### Search over pressure for a target density of MnPtSn (half-Heusler)

For MnPtSn (half-Heusler), the pressure is sought at which the density equals 10.7 g/cm³ to within 0.1 g/cm³. The runs were made in the unnamed plane-wave code with PBEsol. Calculations can be carried out only at the following settings: 0, 3, 6 and 12 GPa.

A first run was made at 3 GPa, giving 11.0 g/cm³. Because pressure raises the density, a value that is too high indicates on which side the next setting should lie. The run is therefore made with 0 GPa. It gives 10.7 g/cm³. As the target is reached within the tolerance, the search is stopped. Two runs were made in all.